Among 11 crystals that contain aluminium, we seek a crystal whose longitudinal speed of sound equals 5.1 km/s to within 0.2 km/s. Candidates are calculated one after the other with r2SCAN, using the unnamed plane-wave code. For each candidate, the table below gives the volume per atom obtained in previous calculations.

```
candidate	volume per atom (Å³)
TiAlC2 (P4/mmm)	9.97
Al3Cu (Cu3Au type)	14.68
TiAl2W3C2 (P3m1)	13.23
AlGa2In3As6 (P31m)	25.59
Ba2AlRuO6 (Fm-3m)	12.31
Al3GaO6 (R-3)	9.26
Al3Cu (P4/mmm)	14.61
LaLuAl2O6 (P-3m1)	12.37
TiAlRu (I4mm)	14.68
TiAlIrW (F-43m)	14.74
Al2InCuO4 (P-6m2)	10.82
```

In earlier results for crystals that contain aluminium, the volume per atom and the longitudinal speed of sound mostly move in opposite directions, a larger volume per atom corresponding to a lower longitudinal speed of sound. This trend directs the search. AlGa2In3As6 is calculated first and gives 4.6 km/s. The value lies below the target. Choosing a smaller volume per atom, the next candidate is TiAlIrW at 14.74 Å³, giving 5.1 km/s. Since this crystal matches the target of 5.1 km/s, the search concludes with it.